At which biaxial strain in the (0001) plane does the mean nearest-neighbour distance of FeCl2 (R-3m) reach 2.443 Å? A deviation of 0.001 Å is allowed. The runs use rev-vdW-DF2 in VASP. The settings at which a calculation may be performed are restricted to -0.75, 0, +0.75 and +1.5 %.

The search begins at +0.75 %. There the value is 2.455 Å. So far the result was too high. It is known that stretching a crystal usually moves its atoms apart. That pointed to 0 % as the next setting. The run gave 2.449 Å.

The last two runs give a straight line. That line hits the target at roughly -0.75 %. So the next run is at -0.75 %. It yields 2.443 Å. The value is close enough to the target. No further runs are needed.

The table shows each run in turn. The first row is the first run made.

| strain (%) | mean nearest-neighbour distance (Å) |
|---|---|
| 0.75 | 2.455 |
| 0 | 2.449 |
| -0.75 | 2.443 |